Among 15 crystals of space group P2, which one reaches a minimum direct gap of 3.06 eV within 0.10 eV? PBEsol calculations in SIESTA 5.4.2 test one candidate at a time. Each candidate's volume per atom, as found in earlier calculations, appears in the table below.

| candidate | volume per atom (Å³) |
|---|---|
| LaYTa2O8 | 12.8 |
| Li6SbAsO8 | 9.2 |
| ZrHfSiO6 | 20.6 |
| ZrHf2TiO8 | 13.3 |
| LaLuTaNbO8 | 12.7 |
| ZrHfGe2O8 | 12.4 |
| SiGe2SnO8 | 9.7 |
| Li6NbAsO8 | 9.0 |
| ZnCdW2O8 | 11.8 |
| LaScTaNbO8 | 12.5 |
| YTaNbAlO8 | 11.4 |
| ZrSiGeO6 | 18.3 |
| HfSiSnO6 | 19.9 |
| Li6BiAsO8 | 9.6 |
| SiGe2PbO8 | 10.1 |

Earlier results for crystals of space group P2 show that those with a larger volume per atom mostly have a larger minimum direct gap. This guides the choice among the candidates. The calculation for SiGe2SnO8 comes first and yields 1.70 eV. Too low, so the search moves to a larger volume per atom. The choice is ZrHf2TiO8, with 13.3 Å³, which gives 3.00 eV. The result lies within the tolerance, so this crystal is the one sought. The search took two runs.